Finding a crystal with a target effective hole mass among crystals of three elements

The task is to find an effective hole mass of 0.55 mₑ, within 0.03 mₑ, among 9 crystals of three elements. Candidates are calculated one at a time using TASK in GPAW 26.7.0. Before these calculations, all structures were relaxed with a different method, rev-vdW-DF2.

Known values of the minimum direct gap, from earlier calculations, are as follows:

| candidate | structure | minimum direct gap (eV) |
|---|---|---|
| HgPbSe2 | P3m1 | 1.520 |
| WMoTe4 | P-6m2 | 1.000 |
| Sn2SeS | P2_1/m | 1.638 |
| Ge2SeS | P2_1/m | 1.656 |
| MgPbSe2 | P3m1 | 2.403 |
| Ge2SeS | Pmn2_1 | 1.645 |
| MgSnS2 | P4mm | 1.979 |
| BaSnO2 | P4mm | 1.740 |
| WMo3O8 | P-6m2 | 1.556 |

In earlier results for crystals of three elements, the minimum direct gap and the effective hole mass mostly rose together, with a larger minimum direct gap matching a larger effective hole mass. This informs which candidate comes next. First, HgPbSe2: the result is 0.67 mₑ. This is too high, so the next candidate has a smaller minimum direct gap: WMoTe4, with 1.000 eV. It gives 0.54 mₑ. This crystal falls within the tolerance and is therefore the match. The search took two runs.